The aim is a volume per atom of 13.08 Å³ for ZnCdF4 (Cmmm), within 0.01 Å³, by changing the strain along [100] under uniaxial stress. Each setting was calculated with PET-OMAD-S+D3(BJ), using UPET 0.3.1. Since the calculations can only be done at -3, -2, -1 and 0 %, the question really comes down to which of these settings gets closest.

At 0 %, the starting point, the result is 13.23 Å³. The current result is too high, and stretching a crystal usually gives it more volume. Putting those two together, the next setting to try was −1 %. It gave 13.18 Å³. From the last two runs, a linear estimate gives about −3.0 %. Taking the nearest available setting, −3 %, the result is 13.08 Å³. Since this is within the tolerance, the search is finished, with three runs in total.